## Target maximum zone-centre phonon frequency without LO shift in crystals of space group P-3m1 that contain selenium

Among 12 crystals of space group P-3m1 that contain selenium, one with a maximum zone-centre phonon frequency without LO shift of 207.8 cm⁻¹, within 5.0 cm⁻¹, is sought. The maximum zone-centre phonon frequency without LO shift is obtained with SevenNet-l3i5 in SevenNet, one candidate per run. The following values of the mean nearest-neighbour distance come from earlier calculations on the candidates.

| candidate | mean nearest-neighbour distance (Å) |
|---|---|
| HgSnPb4Se6 | 3.0304 |
| Sn2PbSe3 | 3.0475 |
| Sc2GaInSe6 | 2.6791 |
| Ge2SnTeSe2 | 2.9180 |
| SnPb2TeSe2 | 3.1074 |
| Zn3Te2Se | 2.7923 |
| ScGa2InSe6 | 2.5890 |
| Zn2SnTeSe2 | 2.7784 |
| MgPb2SeS2 | 2.8719 |
| Ag3Bi2SbSe6 | 2.9030 |
| Fe3Se2S | 2.3672 |
| AlInCu2Se4 | 2.3613 |

The candidates are crystals of space group P-3m1 that contain selenium. For such crystals of space group P-3m1 that contain selenium, earlier results link a larger mean nearest-neighbour distance with a lower maximum zone-centre phonon frequency without LO shift in most cases. The choice relies on this link. For the first candidate, Zn3Te2Se, the maximum zone-centre phonon frequency without LO shift comes out as 134.0 cm⁻¹. Below target. Next is ScGa2InSe6, chosen for its smaller mean nearest-neighbour distance (2.5890 Å), with the result 208.6 cm⁻¹. This is within the tolerance. The search ends after two runs with this crystal.